At which biaxial strain in the (10-10) plane does AlN (wurtzite) have a minimum direct gap of 4.525 eV? Tolerance 0.008 eV. Runs use revPBE+D3(BJ) in CP2K. Settings are limited to -1, -0.5, 0, +0.5 and +1 %. Other values cannot be run.

Run 1, at −0.5 %, gives 4.652 eV.

Too high. Probe at −1 % to find the direction. It gives 4.689 eV.

A line through the last two points hits the target near +1.22 %. Closest option is +1 %. Got 4.524 eV.

The result is within the tolerance. The search is finished after three runs.